A bulk modulus of 71 GPa, to within 6 GPa, is sought among 8 crystals of space group P4/mmm that contain gold. Each candidate in turn is calculated with PBE in VASP 6.6.1.

The following table lists the formation energy of the candidates, drawn from calculations carried out earlier.

| candidate | formation energy (eV/atom) |
|---|---|
| AuPt | 0.0798 |
| InAu | -0.1196 |
| CsNaAu2 | -0.2510 |
| CsRbAu2 | -0.3028 |
| CsKAu2 | -0.3023 |
| CuAu | -0.0583 |
| NiAu2Pd | 0.0048 |
| NiAu | 0.0917 |

Previous work on crystals of space group P4/mmm that contain gold shows that a higher formation energy usually goes with a higher bulk modulus. Within crystals of space group P4/mmm that contain gold, this serves as a guide when choosing which candidate to calculate. The search starts with CsNaAu2, which gives 17 GPa. Too low, so the search moves to a higher formation energy. InAu, at -0.1196 eV/atom, yields 70 GPa. Being within the tolerance, this crystal satisfies the search, and no further candidates are examined.